We seek, among 12 films with (010) faces, a crystal whose work function is 4.19 eV to within 0.06 eV. Each candidate is calculated in turn using PW91 in SIESTA. For each candidate, the mean nearest-neighbour distance from earlier calculations is:

| candidate | crystal structure | film | mean nearest-neighbour distance (Å) |
|---|---|---|---|
| Ti2Si2GeC(010) | – | 8 Å, C at the surface | 2.353 |
| PtIrSi2(010) | P2_1/m | 7.1 Å | 2.377 |
| Ti2TaSi2Ge(010) | – | 8 Å, Ta at the surface | 2.522 |
| TiSiGe(010) | – | 8 Å, Ge at the surface | 2.532 |
| YPt(010) | Pnma | 6.7 Å | 2.851 |
| V3Ga(010) | Cmmm | 4.2 Å | 2.433 |
| TiPdSi2(010) | Pmn2_1 | 11.8 Å | 2.520 |
| NiIrGe2(010) | P2_1/m | 5.4 Å | 2.418 |
| Ti2Si2GeSn(010) | – | 8 Å, Sn at the surface | 2.562 |
| RuWO4(010) | Cmmm | 3.4 Å | 1.954 |
| AlMo3(010) | Immm | 8.8 Å | 2.650 |
| CoAuSi2(010) | Pmn2_1 | 16.4 Å | 2.363 |

Among films with (010) faces, a larger mean nearest-neighbour distance mostly goes with a smaller work function, according to earlier results. The search uses this rule. We begin with PtIrSi2(010) and obtain 4.73 eV. This result is too high. A crystal with a larger mean nearest-neighbour distance is tried next. That is Ti2Si2GeSn(010), with a mean nearest-neighbour distance of 2.562 Å. It gives 4.23 eV. The search therefore ends with this crystal.